Which of 13 crystals of space group Pm-3m that contain iodine has a volume per atom of 40.389 Å³, within 0.700 Å³? The volume per atom is calculated with PBEsol in VASP, one candidate at a time.

For all candidates the mean atomic mass is known in advance:

| candidate | mean atomic mass (u) |
|---|---|
| NaLi3I4 | 68.93 |
| RbK3I4 | 88.80 |
| K4H3I | 35.79 |
| Na4IBr3 | 57.32 |
| RbLi3I4 | 76.74 |
| K4ICl3 | 48.71 |
| Ca3AsI3 | 82.27 |
| KLi3I4 | 70.94 |
| Na4I3F | 61.46 |
| Na3LiI4 | 72.94 |
| Rb4I3F | 92.70 |
| K3NaI4 | 80.99 |
| Li4I3Cl | 55.49 |

For crystals of space group Pm-3m that contain iodine, earlier results indicate that a higher mean atomic mass mostly goes with a larger volume per atom. The search uses this relation.

1. The search begins with RbLi3I4, and the result is 33.804 Å³.
2. Since the value falls short of the target, we turn to a crystal with a higher mean atomic mass, Rb4I3F (92.70 u). Its result is 44.579 Å³.
3. Joining the last two results by a straight line gives a mean atomic mass of about 86.49 u for the target. Among those left, RbK3I4 is closest, at 88.80 u, and it gives 44.675 Å³.
4. The result for RbK3I4 moved away from the target, contrary to the rule of thumb. The mean atomic mass is therefore not all that determines the result. The search continues. A candidate with a lower mean atomic mass should bring the value down. The next one is K3NaI4, whose mean atomic mass is 80.99 u, and it gives 40.867 Å³.

Since this value is within the tolerance of the target, the crystal is the one sought, found after four runs.